### Which of the crystals that contain niobium meets a target bulk modulus

The task is to find which of 11 crystals that contain niobium has a bulk modulus of 226.87 GPa, to within 10.00 GPa. Calculations with PET-OMAD-S in UPET give the bulk modulus of one candidate at a time. The table below collects the formation energy of every candidate, taken from earlier calculations.

| candidate | formation energy (eV/atom) |
|---|---|
| Zr2TiNb3 (P-6m2) | 0.1686 |
| Li2TaNbSe6 (R-3) | −0.7555 |
| Nb4CN4 (I4/m) | −0.9926 |
| TaNb3C2N2 (I4/mmm) | −0.9096 |
| TaNbW2 (C2/m) | −0.0334 |
| TaNbVN3 (P3m1) | −1.3275 |
| Ta5Nb (Cmmm) | 0.0010 |
| NbBiTe4 (Pmn2_1) | −0.1995 |
| NbW2 (I4/mmm) | −0.0408 |
| NbAl5 (P6_322) | −0.2342 |
| TaNb3V2N6 (P-62m) | −1.3298 |

Earlier results for crystals that contain niobium show that those with a higher formation energy mostly have a lower bulk modulus, and this guides the choice of the next candidate.

For the first candidate, NbW2, the calculation gives 241.62 GPa.

To bring the result down, the next candidate is Ta5Nb, whose formation energy of 0.0010 eV/atom is higher. It gives 171.00 GPa.

The result falls short of the target. We turn to a crystal with a lower formation energy, TaNbW2 with −0.0334 eV/atom, and obtain 224.11 GPa.

This crystal is the one the search looks for, so the search ends.